This memo describes a search for the biaxial strain in the (0001) plane at which CuI (P3m1) has an in-plane stress of -0.92 GPa, within 0.20 GPa. Each run is a calculation with PBE+D3(BJ) in GPAW. Calculations can be run only at the following settings: -2, -1, +1 and +2 %.

We start at +1 %, which gives 0.77 GPa. So far the result is too high. It is known that more stretching needs more tensile stress, and this points to -2 % as the next setting. That run gives -1.79 GPa.

A linear estimate from the last two runs puts the target at about -1.0 %. We run the nearest available setting, -1 %, and get -0.85 GPa. That is within the accepted range of the target, so the search finishes here.